Using PBE+D3(BJ) in VASP, we search for the biaxial strain in the (001) plane at which ReMo3S8 (Imm2) has a density of 5.799 g/cm³, to within 0.010 g/cm³. Calculations are available only at -1, 0, +1 and +2 %.

The calculation at 0 %, the starting point, gives 5.893 g/cm³. The value so far is too high. Since stretching a crystal usually lowers its density, the next run used +2 %, which gave 5.696 g/cm³.

A straight line through the last two runs reaches the target at about +1.0 %. The nearest available setting, +1 %, gives 5.793 g/cm³. This result lies within the tolerance, which ends the search after three runs.

The following table summarizes all runs in the order in which they were carried out.

```
strain (%)  density (g/cm³)
0                     5.893
2                     5.696
1                     5.793
```